## Picking one of the crystals that contain zirconium by its effective hole mass

I looked for a crystal among 10 crystals that contain zirconium whose effective hole mass is 0.88 mₑ to within 0.07 mₑ, computing one at a time with r2SCAN+D3(BJ) in GPAW. Here are the candidates with their band gap, taken from earlier calculations:

| candidate | structure | band gap (eV) |
|---|---|---|
| ZrHfSnS6 | P3m1 | 1.25 |
| ZrHf3Se3S5 | Pm | 0.92 |
| ZrHfTiS6 | R3 | 0.79 |
| ZrPtS4 | P2/m | 0.88 |
| ZrMo2O8 | P-3m1 | 3.55 |
| ZrHfMo4O16 | C2/m | 3.33 |
| ZrHfTi2S8 | P2/m | 0.54 |
| ZrHf4Se10 | C2/m | 0.75 |
| Zr3Se2S4 | P-1 | 0.95 |
| Zr2HfSe3S3 | P3m1 | 0.92 |

Going by past results for crystals that contain zirconium, those with a larger band gap mostly show a larger effective hole mass, and the candidate is chosen accordingly. First up: ZrHf4Se10, giving 0.54 mₑ. As the value fell short of the target, ZrHfSnS6, whose band gap is larger at 1.25 eV, was calculated next and gave 0.87 mₑ. This crystal fits, so the search stops.